We calculate the maximum zone-centre phonon frequency without LO shift of 10 crystals that contain niobium one by one with rev-vdW-DF2 in CP2K 2026.2 until one reaches 248.30 cm⁻¹ within 10.00 cm⁻¹. The candidates and their mean nearest-neighbour distances, known from earlier calculations, appear in the table.

```
candidate           mean nearest-neighbour distance (Å)
TaNbN2 (P-3m1)                                     2.22
Nb2SnS6 (P-3m1)                                    2.52
NbMoS4 (Cm)                                        2.44
NbS2 (CdI2 type)                                   2.49
TaNbS4 (P-6m2)                                     2.48
TaNbN (P4/nmm)                                     2.21
Ta3Nb (Fm-3m)                                      2.86
NbMoS4 (P-6m2)                                     2.46
ScNbN2Cl2 (P-6m2)                                  2.16
NbGe (zinc blende)                                 2.54
```

The search relies on earlier results for crystals that contain niobium, in which a larger mean nearest-neighbour distance mostly comes with a lower maximum zone-centre phonon frequency without LO shift. Our first calculation, for Nb2SnS6, yields a maximum zone-centre phonon frequency without LO shift of 376.24 cm⁻¹. The last value lies above the target, so the next candidate needs a larger mean nearest-neighbour distance. We choose NbGe (2.54 Å), which gives 250.10 cm⁻¹. With this result the crystal matches 248.30 cm⁻¹, and the search stops after two runs.